## Selecting from crystals that contain potassium by maximum zone-centre phonon frequency without LO shift

A maximum zone-centre phonon frequency without LO shift of 262.84 cm⁻¹, within 30.00 cm⁻¹, is sought among 13 crystals that contain potassium, calculating the candidates one by one with MACE-MPA-0 in MACE 0.3.16. The table below lists the bulk modulus of every candidate, taken from earlier calculations.

```
candidate  structure  bulk modulus (GPa)
KLaSn2O6        Pmm2                 148
KHf2TiO6        C2/m                  87
KFe2S6         Fd-3m                  49
KLuTe2          R-3m                  28
KZn4PO3        P-6m2                  67
CsKSnCl6       F-43m                   7
KZr2BiO6        C2/m                  87
K5Sr2Sb3      I4/mmm                  16
KScPBr           R3m                  37
KYSn2O6       P4/mmm                 153
KYSn2O6        Fm-3m                 150
KLaHfO4       P4/nmm                  78
KLaRu2S6      P4/mmm                  84
```

For crystals that contain potassium, earlier results show that a higher bulk modulus mostly goes with a higher maximum zone-centre phonon frequency without LO shift, and this guides the choice. The search starts with KLaHfO4, which gives 770.14 cm⁻¹. Since the result lies above the target, the next candidate should have a lower bulk modulus. The choice is CsKSnCl6 (7 GPa), giving 288.56 cm⁻¹. With this value inside the tolerance, the search is complete after two runs.